It is to be determined at which biaxial strain in the (0001) plane a minimum direct gap of 1.46 eV ± 0.01 eV is obtained for MgCdSeS (P3m1). WC calculations are run in Elk for this. The calculations were done on structures that had previously been relaxed with PBE. Only the settings -0.75, 0, +0.75 and +1.5 % can be used for the runs.

A starting run at 0 % yields 1.48 eV. This lies above the target. To see which way to go, a second run is made at +0.75 %, which gives 1.46 eV. With this, the target of 1.46 eV is met within the tolerance, and the search is ended.